**Searching films with (100) faces for a target ionisation energy**

Using PBE+U in SIESTA, candidates from 8 films with (100) faces are calculated one after the other until one has an ionisation energy within 0.090 eV of 5.834 eV. For the structures, a prior PBE relaxation was used. Previous calculations give these band gaps for the candidates.

```json
[
  {"candidate": "NaCuO2(100)", "crystal structure": "C2/m", "film": "11.5 Å", "band gap (eV)": 0.68},
  {"candidate": "Sr2HfTiO6(100)", "crystal structure": "I4/m", "film": "5.7 Å", "band gap (eV)": 3.79},
  {"candidate": "MgTiO3(100)", "crystal structure": "C2/m", "film": "19.0 Å", "band gap (eV)": 3.61},
  {"candidate": "ZrTiO4(100)", "crystal structure": "Pmn2_1", "film": "3.9 Å", "band gap (eV)": 4.25},
  {"candidate": "SrTiO3(100)", "crystal structure": "I4/mcm", "film": "8.3 Å", "band gap (eV)": 2.75},
  {"candidate": "Mg2Ti3O8(100)", "crystal structure": "C2/m", "film": "9.7 Å", "band gap (eV)": 3.49},
  {"candidate": "HfTiO4(100)", "crystal structure": "I-4m2", "film": "7.8 Å", "band gap (eV)": 3.37},
  {"candidate": "MgCoO2(100)", "crystal structure": "Pmn2_1", "film": "4.9 Å", "band gap (eV)": 0.77}
]
```

Earlier results for films with (100) faces show that those with a larger band gap mostly have a higher ionisation energy. This guides the choice among the candidates.

For Mg2Ti3O8(100), the first candidate, the calculated ionisation energy is 6.016 eV. With the value too high, HfTiO4(100) comes next for its smaller band gap of 3.37 eV, and it gives 6.635 eV. Moving on, since the result for HfTiO4(100) went away from the target and does not fit the tendency. The band gap does not settle everything. With the value too high, SrTiO3(100) comes next for its smaller band gap of 2.75 eV, and it gives 5.792 eV. That matches the target within tolerance, and the search ends with this crystal.